### Screening crystals of space group Cmm2 that contain germanium by maximum zone-centre phonon frequency without LO shift

Which of 11 crystals of space group Cmm2 that contain germanium had a maximum zone-centre phonon frequency without LO shift of 387.8 cm⁻¹, within 20.0 cm⁻¹? We calculated one candidate after another with PET-OMAD-S in UPET.

The mean nearest-neighbour distance of each candidate was known from earlier calculations:

| candidate | mean nearest-neighbour distance (Å) |
|---|---|
| ZrSi3Ge2C2 | 2.053 |
| NbSi3Ge2C2 | 2.044 |
| Si3Ge2PbC2 | 2.105 |
| TiVSiGe | 2.493 |
| Si7Ge | 2.349 |
| Si3Ge2SnC2 | 2.084 |
| Zn3Al2Ge3N8 | 1.857 |
| SiGe2PbO8 | 1.861 |
| TiNbSiGe | 2.554 |
| HfTiSiGe | 2.601 |
| Si5GeSn2 | 2.437 |

For crystals of space group Cmm2 that contain germanium, a larger mean nearest-neighbour distance had mostly come with a lower maximum zone-centre phonon frequency without LO shift in earlier results, so the search followed that trend. We started with SiGe2PbO8, which gave 805.7 cm⁻¹. Since the result was too high, we chose Si5GeSn2, with a larger mean nearest-neighbour distance of 2.437 Å. It gave 451.0 cm⁻¹. The linear estimate pointed to a mean nearest-neighbour distance of about 2.540 Å. Among the remaining candidates, TiNbSiGe was nearest with 2.554 Å, and it gave 388.3 cm⁻¹. This was the crystal being looked for, and the search ended there.